## Finding the biaxial strain in the (0001) plane at which MgZnO2 (P3m1) has the required minimum optical phonon frequency

Calculations with PBEsol in the unnamed code serve to determine the biaxial strain in the (0001) plane at which MgZnO2 (P3m1) reaches a minimum optical phonon frequency of 128 cm⁻¹, within 1 cm⁻¹. The accessible settings are limited to 0, +1, +2 and +3 %, and no intermediate values can be run.

Starting at +1 %, the result is 134 cm⁻¹.
The result lies above the target, but one run cannot tell which way to move. At 0 %, the second run gives 128 cm⁻¹.
The search is complete, since this value is within the tolerance.